We have 8 crystals that contain carbon and want one whose density is 14.2 g/cm³, give or take 0.4 g/cm³. The density is calculated with PET-OMAD-S in UPET, one candidate at a time.

Here is the mean atomic mass of each candidate, which we already know:

```json
[
  {"candidate": "TiTaC (P3m1)", "mean atomic mass (u)": 80.3},
  {"candidate": "SrP2C (R-3m)", "mean atomic mass (u)": 40.4},
  {"candidate": "Ge3SnC4 (C2/m)", "mean atomic mass (u)": 48.1},
  {"candidate": "Ta3W2Si2C3 (R3m)", "mean atomic mass (u)": 100.3},
  {"candidate": "ZrTi2C3 (Immm)", "mean atomic mass (u)": 37.2},
  {"candidate": "Si6SnC (P-42m)", "mean atomic mass (u)": 37.4},
  {"candidate": "Y3SnC (Pm-3m)", "mean atomic mass (u)": 79.5},
  {"candidate": "Ta3InC (Pm-3m)", "mean atomic mass (u)": 133.9}
]
```

We lean on earlier results for crystals that contain carbon, in which a higher mean atomic mass mostly goes together with a higher density.

First up is TiTaC, with a density of 10.1 g/cm³.

The value is too low, so we went for Ta3W2Si2C3, which has a higher mean atomic mass of 100.3 u. It gives 13.0 g/cm³.

Too low. Going to a higher mean atomic mass, we tried Ta3InC (133.9 u) and got 14.1 g/cm³.

That matches the target of 14.2 g/cm³, so this crystal is our answer and the search is done.